## Pressure as a control parameter for the minimum direct gap of LiCl (rock salt)

At which pressure does the minimum direct gap of LiCl (rock salt) reach 10.03 eV, within 0.05 eV? This section answers the question with G0W0@LDA calculations in ABINIT. All calculations start from structures relaxed beforehand with r2SCAN. Calculations are available only at 0, 3, 6 and 12 GPa.

Beginning at 0 GPa, the calculation returns 9.10 eV. A value that is too low at the extreme setting of the range leaves only one direction open. The search continued with 6 GPa and obtained 9.87 eV. Moving further in the same direction, to 12 GPa, gives 10.00 eV. This satisfies the tolerance around the target 10.03 eV, and the search concludes after three runs.